### Matching a wanted effective electron mass within crystals of three elements

Goal: find, among 10 crystals of three elements, one with an effective electron mass of 0.20 mₑ (±0.02 mₑ). Each candidate is calculated in turn with PBE+D4 in CP2K. Earlier calculations give the minimum direct gap of each candidate:

\begin{tabular}{lr}
\hline
candidate & minimum direct gap (eV) \\
\hline
AgBiCl4 (C2/m) & 1.7 \\
Al2PN (Pmc2\_1) & 0.8 \\
B4PN3 (Imm2) & 1.4 \\
Al2SbAs (P3m1) & 0.3 \\
AlCuCl4 (P2/m) & 1.6 \\
ZnSiN2 (R3m) & 0.9 \\
MgZnSe2 (R3m) & 1.5 \\
AlPO4 (P6\_3mc) & 5.6 \\
Mg5ZnO6 (Cmmm) & 3.6 \\
MgCdS2 (R-3m) & 1.6 \\
\hline
\end{tabular}

Among crystals of three elements, those with a larger minimum direct gap have mostly had a larger effective electron mass in earlier results. That guides which candidate to try. I started with MgCdS2. Its effective electron mass comes out as 0.29 mₑ. Above the target. A smaller minimum direct gap is tried with ZnSiN2 (0.9 eV), which gives 0.27 mₑ. Since the value is too high, the next candidate is Al2SbAs, whose minimum direct gap is smaller (0.3 eV). Result: 0.11 mₑ. By a linear estimate the target needs a minimum direct gap of about 0.6 eV. I ran Al2PN (0.8 eV), the nearest remaining, and got 0.25 mₑ. Short answer: no hit. If the results so far and the search rule hold, the wanted crystal should have its minimum direct gap between 0.3 eV and 0.8 eV, and the untried candidates all lie outside that range. Closest result: Al2PN with 0.25 mₑ.